Among 11 crystals that contain phosphorus, we seek one whose band gap is 7.6 eV within 0.1 eV, calculating candidates one by one with PBE0 in VASP 6.6.1. Structural relaxation had been carried out in advance with PBE.

The candidates, together with their mean atomic mass, already known, are set out below.

| candidate | structure | mean atomic mass (u) |
|---|---|---|
| Al4As3P | Pc | 45.46 |
| GaP | zinc blende | 50.35 |
| AlIn4AsP4 | Cm | 68.51 |
| Al2AsP | R3m | 39.96 |
| Ba3CdP2O | P4/mmm | 86.05 |
| In2PN | P3m1 | 68.66 |
| Mg3P2O8 | P2_1/c | 20.22 |
| BaPbPI | Pmm2 | 125.60 |
| Al5GaAs2P4 | Pm | 39.86 |
| Al4As3P | Pmm2 | 45.46 |
| K5Sr2P3 | Fmmm | 46.37 |

Earlier results for crystals that contain phosphorus show that those with a higher mean atomic mass mostly have a smaller band gap, and this guides the choice of candidate. Starting with AlIn4AsP4, one obtains a band gap of 2.0 eV. Being too low, the result points towards a lower mean atomic mass. The choice falls on Al5GaAs2P4 (39.86 u), which gives 2.9 eV. The value lies below the target, and Mg3P2O8, whose mean atomic mass of 20.22 u is lower, is tried next. The result is 7.7 eV. This is the crystal that was looked for, and no further candidates need be examined.